### Finding the pressure that gives GaBP2 (P3m1) a target density

We ask at which pressure the density of GaBP2 (P3m1) reaches 3.991 g/cm³, within 0.010 g/cm³. We answer this with PBEsol calculations in VASP 6.6.1. Calculations are available only at 0, 1.5, 3 and 6 GPa.

Our first run uses 3 GPa and returns 3.900 g/cm³.

The current result is too low. It is known that pressure raises the density. This points to 6 GPa, which yields 3.993 g/cm³.

With this result inside the tolerance, the search stops.